Tuning the density of AlGaIn2O6 (R3) by biaxial strain in the (11-20) plane

This section searches for the biaxial strain in the (11-20) plane that brings the density of AlGaIn2O6 (R3) to 6.045 g/cm³, within 0.010 g/cm³. All runs use SevenNet-l3i5 in SevenNet 0.13.0. We can only run the calculations at 0, +1, +2 and +3 %.

The search starts at 0 %, where the result is 6.254 g/cm³.

So far the result is too high. We know that stretching a crystal usually lowers its density. This points to +1 %, which yields 6.183 g/cm³.

From a linear estimate based on the last two runs, we expect the target near +2.9 %. We run at +3 %, the closest available setting, and obtain 6.045 g/cm³.

Since the value is within the tolerance, the search ends.